BaSrHf2O6 (P4/mmm) and biaxial strain in the (001) plane: a step-by-step search for a wanted mean nearest-neighbour distance

The task is to find the biaxial strain in the (001) plane at which BaSrHf2O6 (P4/mmm) has a mean nearest-neighbour distance of 2.2082 Å, give or take 0.0010 Å. We use PET-OMAD-S in UPET and try one setting after another. Only -1.5, -0.75, 0, +0.75 and +1.5 % are available as settings for the runs, and any answer must be chosen from among them.

At −0.75 %, the starting point of the search, the result is 2.2176 Å.

With a value that is too high, we can use what physics tells us to pick the next setting. In this case stretching a crystal usually moves its atoms apart, which points toward −1.5 %, and that setting gives 2.2079 Å.

The result lies within the tolerance, which means the search is finished. Reaching 2.2082 Å took two runs.

Interpolating between the calculated points, we estimate that the value would be exactly 2.2082 Å at roughly −1.477 %.